We ask which of 8 crystals of space group R32 has a shear modulus of 24 GPa, within 3 GPa, and calculate the shear modulus one candidate at a time with PBE in Quantum ESPRESSO 7.5. The table below lists the formation energy of every candidate from earlier calculations.

| candidate | formation energy (eV/atom) |
|---|---|
| CaHfS3 | −1.74 |
| AlGaO3 | −2.37 |
| ScGaO3 | −2.60 |
| GaInS3 | −0.49 |
| CaZrS3 | −1.73 |
| ZnSnO3 | −1.47 |
| ZrCdO3 | −2.41 |
| MgGeO3 | −2.05 |

Earlier results for crystals of space group R32 show that those with a higher formation energy mostly have a lower shear modulus. This guides the choice of candidates.

The search starts with CaHfS3 and yields 28 GPa. Too high. The next candidate, CaZrS3, has a higher formation energy (−1.73 eV/atom) and yields 25 GPa. That matches the target of 24 GPa, and the search stops after two runs.